Calculations with SevenNet-l3i5 in SevenNet are used to find at which biaxial strain in the (010) plane the strain normal to the plane of TiVSi4 (Amm2) comes to -1.6 %, within 0.3 %. Runs could be performed at -2.4, -1.2, +1.2 and +2.4 % and at no other settings.

A first calculation at -1.2 % gives 1.6 %.

Here the value was too high, and a crystal that is stretched in a plane usually gets thinner across it. The next setting chosen on that basis was +2.4 %, giving -3.1 %.

On a straight line through the two latest results, the target falls at about +1.3 %, and the run at +1.2 %, the nearest available setting, gives -1.5 %.

Since this is within the tolerance of the target value, the search was complete after three runs.